At what biaxial strain in the (001) plane does the density of Pt3SiGe (Cmcm) reach 15.004 g/cm³, to within 0.020 g/cm³? We answer this with r2SCAN calculations in VASP. Since calculations could be done at -3, -2, -1 and 0 % only, the question must be answered among these values.

A first calculation at 0 % yields 14.685 g/cm³. With the value too low, the relevant fact is that stretching a crystal usually lowers its density. Accordingly the next run uses -2 %, giving 14.914 g/cm³. From a straight line through the two latest points, the target should lie at roughly -2.8 %. A run at -3 %, the nearest setting to this, yields 15.018 g/cm³. This is within the tolerance, so the search ends here.

Here, in the order they were made, are all the runs discussed above.

```
strain (%)  density (g/cm³)
0                    14.685
-2                   14.914
-3                   15.018
```